The question is which of 13 crystals of space group P6/mmm that contain platinum reaches a density of states near the Fermi level of 0.54 states/eV per atom, within 0.02 states/eV per atom. We answer it by calculating one candidate after the other with r2SCAN in VASP 6.6.1.

The mean nearest-neighbour distance of each candidate is known from earlier calculations and is listed below.

| candidate | mean nearest-neighbour distance (Å) |
|---|---|
| BaPt5 | 2.781 |
| ScPt5 | 2.705 |
| PtPb | 2.898 |
| LaGa2Pt3 | 2.688 |
| CaPt5 | 2.750 |
| NaAlPt3 | 2.604 |
| LaPt5 | 2.774 |
| AgPt3B | 2.266 |
| NaPt3C | 2.239 |
| LiPt3B | 2.258 |
| NaPt3B | 2.273 |
| PtGe2 | 2.693 |
| YbPt5 | 2.734 |

We let earlier results for crystals of space group P6/mmm that contain platinum guide the choice. In those, a larger mean nearest-neighbour distance mostly came with a higher density of states near the Fermi level.

1. Starting with NaPt3C, we obtain 0.20 states/eV per atom.
2. Since we are below the target, we choose a crystal with a larger mean nearest-neighbour distance. LaGa2Pt3, at 2.688 Å, gives 0.32 states/eV per atom.
3. This is too low, so we turn to a crystal with a larger mean nearest-neighbour distance: PtPb, whose mean nearest-neighbour distance is 2.898 Å. It gives 0.71 states/eV per atom.
4. The last two results, joined by a straight line, reach the target at a mean nearest-neighbour distance of roughly 2.806 Å. BaPt5, with 2.781 Å, is the nearest candidate left, and its result is 0.57 states/eV per atom.
5. By a straight-line estimate, we want a mean nearest-neighbour distance of about 2.756 Å. The remaining candidate closest to this is CaPt5, at 2.750 Å, and it gives 0.55 states/eV per atom.

This value is within the tolerance, so this crystal is the one we wanted.